For BiI (C2/m) I looked for the share of I replaced by Br that gives a mean nearest-neighbour distance of 3.0495 Å, accepting a deviation of up to 0.0070 Å. The calculations were done with PBE+D3(BJ) in the unnamed plane-wave code. I can run the calculation at 0, 25, 50, 75 and 100 % and at no other setting.

A first calculation at 100 % yields 2.9517 Å. I began at one end of the available settings. The value was too low, so the only settings left to try were on one side, and I continued with 50 %. It gave 3.0036 Å. The straight line through the last two results meets the target at about 6 %. At 0 %, the closest setting, the result is 3.0880 Å. From the last two runs, a linear estimate points to about 23 %, so I chose 25 % as the nearest available setting. It gives 3.0474 Å. That is within tolerance, so I stopped there.